Which strain along [010] under uniaxial stress gives GaIn3Sb4 (Amm2) the wanted density

Here is how I found the strain along [010] under uniaxial stress at which GaIn3Sb4 (Amm2) has a density of 5.499 g/cm³, to within 0.004 g/cm³. All runs were done with r2SCAN in VASP. The settings open to us are 0, +1.2, +2.4 and +3.6 %, and no other values can be run.

My starting point was 0 %, and the result there was 5.559 g/cm³. The value so far was too high, and since stretching a crystal usually lowers its density, the next setting had to lie on the side that corrects this. I chose +2.4 %, which gave 5.497 g/cm³.

Since this lies within the tolerance, the search was complete after two runs. Exactly 5.499 g/cm³ would lie at about +2.32 %, going by an interpolation between the runs.